Calculations with MACE-MPA-0 in MACE 0.3.16 were performed for one candidate at a time, in order to identify among 14 crystals that contain oxygen one whose density is 6.38 g/cm³, within 0.10 g/cm³. Known values of mean atomic mass for the candidates are given in the table.

| candidate | mean atomic mass (u) |
|---|---|
| MgZn8CuO10 (C222) | 38.54 |
| Zr2HfSiO8 (Cmm2) | 43.08 |
| NbGa2SbO8 (Cm) | 40.18 |
| ZnTeO4 (P2/c) | 42.83 |
| HfSiO (P4/nmm) | 74.19 |
| MgZnO2 (Fmm2) | 30.42 |
| Ce2TeO2 (I4/mmm) | 87.97 |
| HfNbSn2O6 (P4/mmm) | 60.48 |
| YGaO3 (R32) | 41.33 |
| Al4O5 (Cmcm) | 20.88 |
| Li6CO (P-6m2) | 8.71 |
| Mg2ZnO3 (Immm) | 27.00 |
| In2Cd3O6 (R3m) | 60.26 |
| Ca2Mg2CdO5 (Immm) | 32.12 |

The selection was guided by earlier results for crystals that contain oxygen, in which a higher mean atomic mass is mostly accompanied by a higher density.

For NbGa2SbO8, the first candidate, the calculation gave 5.16 g/cm³. A crystal with a higher mean atomic mass was needed after this low value, and In2Cd3O6, at 60.26 u, was calculated, giving 6.41 g/cm³. The search ended with In2Cd3O6, whose value of 6.41 g/cm³ meets the target of 6.38 g/cm³.